## Which of the crystals that contain germanium has the wanted band gap

There are 12 crystals that contain germanium to choose from. We want one with a band gap of 8.316 eV, give or take 0.200 eV. We calculate one candidate at a time with GLLB-SC in GPAW. Before these calculations, the structures had been relaxed with a different method, PBEsol. The following table lists the mean atomic mass of the candidates, which is already known.

| candidate | mean atomic mass (u) |
|---|---|
| Ge3SnO8 (P2) | 38.72 |
| SiGe5N8 (F-43m) | 35.95 |
| MgGeO3 (C2/m) | 28.99 |
| Si3GeO8 (C2) | 23.74 |
| SiGeO4 (C222_1) | 27.45 |
| Ge2SiN4 (P2_1/m) | 32.77 |
| GeSn3O8 (C2/m) | 46.40 |
| Si2GeN4 (Imma) | 26.40 |
| Ge4Te3S (Pm) | 88.17 |
| Ge2SiN4 (I-42d) | 32.77 |
| TiPtGe (half-Heusler) | 105.19 |
| Hf2GeN4 (P2_1/m) | 69.38 |

Earlier results for crystals that contain germanium show a trend. Those with a higher mean atomic mass mostly have a smaller band gap. I used this to choose the next candidate. Our first candidate is Ge4Te3S, with a calculated band gap of 0.440 eV. The result is below the target. The next candidate should have a lower mean atomic mass. We choose Si3GeO8, at 23.74 u. It gives 8.302 eV. The value is close enough to 8.316 eV. This crystal is the answer.